**CaSiO3 (cubic perovskite): the pressure at which a target volume per atom is reached**

The volume per atom of CaSiO3 (cubic perovskite) is to be brought to 9.03 Å³, within 0.02 Å³, by choice of the pressure. Runs at several settings are calculated with PBEsol in VASP 6.6.1. Only the settings 0, 3, 6 and 9 GPa can be used for the runs.

At 0 GPa, a value of 9.14 Å³ is found in the first run. Because pressure lowers the volume per atom, a value that is too high indicates on which side the next setting should lie. The setting 3 GPa was taken and yielded 9.02 Å³. With this, the target of 9.03 Å³ is met within the tolerance, and the search is ended. About 2.75 GPa is obtained by interpolation as the setting for exactly 9.03 Å³.